**Which of the crystals of four elements has the wanted maximum zone-centre phonon frequency without LO shift**

Among 10 crystals of four elements, which one has a maximum zone-centre phonon frequency without LO shift of 745.53 cm⁻¹, within 20.00 cm⁻¹? To answer this, we calculate the maximum zone-centre phonon frequency without LO shift with PET-MAD-S 1.6+D3(BJ) in UPET 0.3.1, one candidate after another. The table gives the mean atomic mass of each candidate. These values are known in advance.

```
candidate	mean atomic mass (u)
GaTlTeSe (P-6m2)	120
GaIn2As2P (P-4m2)	80
Zn4Hg4Te5S3 (P3m1)	112
Li2MgHgF6 (P4/mmm)	35
Li2TiWF12 (R-3m)	30
W2Mo2TeSe7 (P3m1)	103
Ba2Hf2N3F3 (P-4m2)	73
NaGaTeS (R3m)	63
Zn5PbSe3S3 (Cm)	72
YGaIn2N4 (Cm)	56
```

Earlier results for crystals of four elements show a pattern. Those with a higher mean atomic mass mostly have a lower maximum zone-centre phonon frequency without LO shift. This guides the choice of candidates. First, W2Mo2TeSe7 is calculated. Its maximum zone-centre phonon frequency without LO shift is 352.49 cm⁻¹. This is too low. The next candidate should have a lower mean atomic mass. We take Li2MgHgF6, with a mean atomic mass of 35 u. It gives 631.69 cm⁻¹. The value is too low. A lower mean atomic mass is called for, so Li2TiWF12 comes next (30 u). The result is 766.74 cm⁻¹. This search closes without a result after three runs. Its guiding rule and the values found so far point to a mean atomic mass above 30 u and below 35 u. No candidate left untried lies in that window. The best approach was 766.74 cm⁻¹, for Li2TiWF12.